# Searching among crystals of space group P3m1 that contain sulfur for a given band gap

Here the search runs over 12 crystals of space group P3m1 that contain sulfur. The aim is a band gap of 0.26 eV, within 0.04 eV, and each candidate is calculated separately with r2SCAN in VASP. A word on the structures: they were relaxed with PBEsol before the calculations reported here. Before any calculation, we have the mean atomic mass of each candidate, as listed below.

```
candidate    mean atomic mass (u)
Mg6TeSeS4                    40.1
CdHgSeS                     106.0
Zn6TeSeS4                    60.6
Zn3Te2S                      80.6
MgPb2SeS2                    97.0
ZnCd2Te2S                    96.2
Cd2HgSeS2                    94.8
CuBiS2                       84.2
Cd3Te2S                     104.1
Hg3Te2S                     148.2
GaCuSeS                      61.1
Hg4Pb2Te3S3                 141.3
```

Earlier results for crystals of space group P3m1 that contain sulfur show that those with a higher mean atomic mass mostly have a smaller band gap. This guides the choice of the next candidate.

1. Starting with Zn3Te2S, we find a band gap of 0.90 eV.
2. This is too high, so the next candidate should have a higher mean atomic mass: CdHgSeS, with a mean atomic mass of 106.0 u. It gives 0.25 eV.

CdHgSeS meets the target with 0.25 eV, after two runs.